This section follows a search for the biaxial strain in the (001) plane that brings the mean nearest-neighbour distance of Ge2SiN4 (spinel) to 1.8527 Å, with a tolerance of 0.0010 Å, based on PBEsol runs in VASP. Runs are available at -2.25, -1.5, -0.75 and 0 % and at no other settings, which means the setting in question can only be one of these.

The search begins at -2.25 %, where the result is 1.8300 Å.
It is known that stretching a crystal usually moves its atoms apart. With the current value too low, this pointed the search toward -1.5 %, and the run there gave 1.8376 Å.
A linear estimate from the last two results places the target near -0.01 %. The closest setting available is 0 %, where the value is 1.8532 Å.
The result is within the tolerance of the target, which concludes the search.